# Strain along [11-20] under uniaxial stress needed to reach a target uniaxial stress in V2N (P-31m)

The task is to find the strain along [11-20] under uniaxial stress at which V2N (P-31m) has a uniaxial stress of −2.697 GPa, to within 0.400 GPa. The calculations use PBEsol in GPAW. The runs were limited to -1, -0.5, +0.5 and +1 %, and any answer has to be chosen from among these settings.

Run one is made at −1 %. It gives −3.713 GPa.

Because more stretching needs more tensile stress, a result that is too low tells us which side to search on. The next run uses −0.5 % and gives −1.844 GPa.

The target of −2.697 GPa lies between the results for −1 % and −0.5 %, which are neighbouring settings, but neither result is within the tolerance. The closer of the two is −0.5 %, at −1.844 GPa. A straight line between the two results reaches the target at about −0.73 %.